### A chosen band gap sought among crystals that contain aluminium

For 13 crystals that contain aluminium, the aim was to find one with a band gap of 2.760 eV, within 0.100 eV. The band gap was obtained one candidate at a time, with WC in Quantum ESPRESSO. Structural relaxation had been carried out beforehand with PBEsol. The candidates are listed below together with their mean atomic mass, known from before.

| candidate | structure | mean atomic mass (u) |
|---|---|---|
| Al5Ni2CuPtIr | Cm | 70.3 |
| LaAl2BiO6 | R32 | 49.8 |
| Al4B2As5P | Cm | 44.6 |
| Al2GaInP4 | R3m | 45.3 |
| LuAlGa2O6 | R3 | 43.7 |
| Al5GaN6 | P31m | 24.1 |
| Hf3Al2MoN2 | P3m1 | 89.2 |
| ScAlO3 | P3m1 | 24.0 |
| Al2SbAs | P-4m2 | 62.7 |
| LaYAl2O6 | R32 | 37.8 |
| AlGa2As2P | I-4m2 | 57.9 |
| AlGaAsP | Pmm2 | 50.7 |
| AlCu | Pmmn | 45.3 |

Among crystals that contain aluminium, earlier results indicate that the band gap is mostly smaller where the mean atomic mass is higher. This served as a guide in the search.

1. The first calculation was done for Al5GaN6 and gave a band gap of 3.649 eV.
2. To bring the result down, LaYAl2O6 was taken next, as its mean atomic mass of 37.8 u is higher. It gave 4.558 eV.
3. The result for LaYAl2O6 moved away from the target, against the rule of thumb, so the mean atomic mass is not all that counts. The search was continued. To bring the result down, AlGa2As2P was taken next, as its mean atomic mass of 57.9 u is higher. It gave 1.214 eV.
4. A linear estimate from the last two results places the target at a mean atomic mass of about 48.6 u. The nearest remaining candidate is LaAl2BiO6, at 49.8 u, which gave 2.696 eV.

The target of 2.760 eV is met within the tolerance, so this crystal is the one that was sought.